# Finding the biaxial strain in the (10-10) plane at which SiC (wurtzite) reaches the wanted band gap

The task is to find the biaxial strain in the (10-10) plane giving SiC (wurtzite) a band gap of 2.19 eV, to within 0.01 eV. Runs are done with PBE in FLEUR MaX-R8.1. All calculations use structures relaxed with PBEsol. At present, runs can be done only at -2.25, -1.5, -0.75 and 0 %.

We start at 0 % and obtain 2.28 eV. Since the first run, at an extreme setting, came out too high, settings on only one side are left. Next: -1.5 %, giving 2.22 eV.

A linear estimate from the last two runs puts the target near -2.25 %. We run at -2.25 %, the closest available setting, and get 2.19 eV. This is close enough to the target, and the search ends after three runs.